Choosing the biaxial strain in the (110) plane for a desired volume per atom in TiRh (P4/mmm)

Using revTPSS as run in VASP, calculations are performed for TiRh (P4/mmm) at several values of the biaxial strain in the (110) plane until its volume per atom lies within 0.02 Å³ of 14.23 Å³. It should be kept in mind that the runs are restricted to the settings -3, -2, -1 and 0 %.

As a starting point, a run at 0 % yields 14.50 Å³.

Stretching a crystal usually gives it more volume, as is known from physics. With the current value too high, this fixes the side on which the next setting lies, and -1 % was therefore run. Its result was 14.39 Å³.

By a linear estimate from the two most recent runs, the target lies at about -2.5 %. The calculation at the nearest available setting, -2 %, gives 14.28 Å³.

Since the target has not yet been reached but the direction is correct, the next calculation goes further, to -3 %, and gives 14.16 Å³.

No available setting meets the target. The neighbouring settings -3 % and -2 % give results on either side of 14.23 Å³, but both lie outside the tolerance. Of the two, -2 % comes closer, with 14.28 Å³, and a linear interpolation between them places the target at about -2.4 %.